At which pressure does the lattice parameter b of Ta2NbVO10 (Pm) come to 3.8193 Å, within 0.0020 Å? We find out with MACE-MPA-0 in MACE. We can run the calculation only at 0, 1.5, 3 and 4.5 GPa.

We begin with 0 GPa. This gives 3.8300 Å. Physics points the way here: pressure usually shortens the lattice parameters. With the value too high, we pick 3 GPa. The result is 3.8070 Å.

The linear estimate from the last two runs is about 1.4 GPa. The nearest setting we can use is 1.5 GPa. The result is 3.8184 Å. This meets the target. At 1.5 GPa the value is 3.8184 Å, close enough to 3.8193 Å. The search takes three runs.